### Searching nickel-doped crystals that contain nitrogen for a given change in volume per atom

Among 11 nickel-doped crystals that contain nitrogen, which one has a change in volume per atom of -0.607 % to within 0.070 %? I find out by calculating candidates one by one with MACE-MPA-0, in MACE 0.3.16.

Earlier calculations give the following values of distance to the site's neighbours for the candidates.

| candidate | crystal structure | defect | mean distance to neighbours (Å) |
|---|---|---|---|
| Ga5InN6 | R3 | Ni-doped, cell of 24 atoms | 2.0119 |
| SiN2 | Pa-3 | Ni-doped, cell of 48 atoms | 1.9255 |
| Ge3N4 | P6_3/m | Ni-doped, cell of 42 atoms | 1.8911 |
| AlN | zinc blende | Ni-doped, cell of 54 atoms | 2.0739 |
| CuPN2 | I-42d | Ni-doped, cell of 32 atoms | 1.9036 |
| GaN | zinc blende | Ni-doped, cell of 32 atoms | 2.0365 |
| NbN | WC type | Ni-doped, cell of 36 atoms | 2.2954 |
| Zr2HfCrN4 | R3m | Ni-doped, cell of 32 atoms | 2.2672 |
| BN | wurtzite | Ni-doped, cell of 72 atoms | 1.8040 |
| VMoN2 | P6_3/mmc | Ni-doped, cell of 32 atoms | 2.1241 |
| V2N3 | P-3m1 | Ni-doped, cell of 35 atoms | 2.1168 |

In earlier results for nickel-doped crystals that contain nitrogen, crystals with a larger distance to the site's neighbours mostly had a smaller change in volume per atom. I rely on this when picking the next candidate.

1. For Ni-doped Zr2HfCrN4, the first candidate, the result is 1.152 %.
2. Too high. I therefore pick Ni-doped NbN, whose distance to the site's neighbours is larger at 2.2954 Å, and obtain -0.633 %.

The search is complete after two runs, since this is the crystal sought.